Which strain along [111] under uniaxial stress gives ZnS (zinc blende) the wanted mean nearest-neighbour distance

The question was at which strain along [111] under uniaxial stress the mean nearest-neighbour distance of ZnS (zinc blende) reached 2.324 Å, within 0.001 Å. We answered it with Stillinger-Weber calculations in LAMMPS 22 Jul 2025. We could run the calculations at -2.4, -1.6, -0.8 and 0 % and at no other settings.

First we tried 0 %. That gave 2.341 Å. Stretching a crystal usually moves its atoms apart. The value so far was too high, so this fixed the side to search. We ran -1.6 % and obtained 2.328 Å. We drew a straight line through the last two results. It hit the target near -2.09 %. We ran the closest setting, -2.4 %, and got 2.323 Å. That fell within the tolerance. No further run was needed.